The problem is to find the biaxial strain in the (0001) plane at which the band gap of GaN (wurtzite) reaches 3.128 eV, within 0.010 eV. Calculations with HSE06@PBE in GPAW are used to answer it. The geometries were not optimized anew: they had been relaxed beforehand with PBEsol. Runs may be carried out at -1.5, -0.75, 0, +0.75 and +1.5 %, and at no other settings.

At 0 %, the initial run gives 3.207 eV.

Because the value is too high and its dependence on the setting is not yet known, a second run follows at -0.75 %. It gives 3.256 eV.

Drawing a straight line through the two most recent points, we expect the target at roughly +1.21 %. The closest setting we can use is +1.5 %. It gives 3.000 eV.

The results at 0 % and +1.5 % lie on either side of the target, so we choose +0.75 %, which lies between them. This gives 3.123 eV.

The result therefore meets the target within the tolerance. In total, four runs were needed.

The following table gathers the runs just described, arranged in the order in which they were performed.

| strain (%) | band gap (eV) |
|---|---|
| 0 | 3.207 |
| -0.75 | 3.256 |
| 1.5 | 3.000 |
| 0.75 | 3.123 |